Memo: which of the films with (100) faces meets the wanted work function

I am looking for a crystal among 9 films with (100) faces whose work function is 3.77 eV, give or take 0.10 eV. Each candidate is calculated separately with PBE in SIESTA.

I collected the mean nearest-neighbour distance of the candidates from earlier calculations in the following table.

| candidate | crystal structure | film | mean nearest-neighbour distance (Å) |
|---|---|---|---|
| CaLaNi4Si4(100) | – | 8 Å, Ca at the surface | 2.4146 |
| RhIrO4(100) | Cmmm | 12.8 Å | 1.9620 |
| BaAl4(100) | – | 9 Å, Al at the surface | 2.8664 |
| RuO2(100) | – | 11 Å, O at the surface | 1.9411 |
| HfTiN(100) | Cmmm | 10.4 Å | 2.1331 |
| Ag3Sn(100) | Pmmn | 7.3 Å | 2.9878 |
| Ni2Ge(100) | Pnma | 7.7 Å | 2.3813 |
| RbHg2(100) | Imma | 5.3 Å | 3.2201 |
| HfCoNiSi2(100) | I-4m2 | 3.7 Å | 2.2761 |

Earlier results for films with (100) faces show that those with a larger mean nearest-neighbour distance mostly have a smaller work function. This relation guides the choice among the candidates.

1. For BaAl4(100), the first candidate, I get 3.09 eV.
2. The value lies below the target, which points to a smaller mean nearest-neighbour distance. The next candidate is CaLaNi4Si4(100), with 2.4146 Å, and it yields 3.77 eV.

This is the crystal I was looking for, so the search ends here.